Target maximum zone-centre phonon frequency without LO shift among crystals of two elements

Among 11 crystals of two elements, one with a maximum zone-centre phonon frequency without LO shift of 140.54 cm⁻¹ ± 20.00 cm⁻¹ is to be found. PET-OMat-S calculations in UPET are made for one candidate at a time. For reference, volume per atom is listed below for all candidates, taken from calculations made earlier.

```
candidate    structure  volume per atom (Å³)
AuHg3            Pm-3n                23.142
ReC2          P6_3/mmc                 9.541
Cu2Ir        CdI2 type                12.988
FeAg3             Pmm2                16.539
Hf3Ni4             R-3                15.155
CaAl2      cubic Laves                21.471
NbGa12            Im-3                17.963
YSb          rock salt                29.905
GaPd2            P-62m                15.098
Al3Co2            R-3m                13.116
WN2           P6_3/mmc                 9.718
```

Previous calculations on crystals of two elements mostly show a lower maximum zone-centre phonon frequency without LO shift for those with a larger volume per atom. The search was guided accordingly.

A first calculation for FeAg3 yields 181.19 cm⁻¹.

Since the value is too high, a larger volume per atom is looked for. NbGa12 (17.963 Å³) is chosen and gives 188.70 cm⁻¹.

For NbGa12, the value moved away from the target, contrary to the rule of thumb. The volume per atom is therefore not the only factor, and the search goes on. With the result above the target, AuHg3 is calculated next, as its volume per atom of 23.142 Å³ is larger. This yields 134.16 cm⁻¹.

The search is complete at this point. The crystal sought is this one, found after three runs.